To pin down the strain along [1-100] under uniaxial stress at which Zn5CdSe2S4 (P3m1) had a volume per atom of 21.67 Å³, within 0.01 Å³, a series of Stillinger-Weber runs was made in LAMMPS. Only a fixed set of settings was available for the simulations: -0.8, 0, +0.8 and +1.6 %.

The search began at 0 %, which gave 21.61 Å³. The value so far was too low. Since stretching a crystal usually gives it more volume, the next run used +1.6 %, which gave 21.74 Å³. According to a linear estimate from the last two points, the target lay at about +0.74 %. The run at +0.8 %, the nearest setting, gave 21.67 Å³. That was close enough to 21.67 Å³, and the search ended after three runs.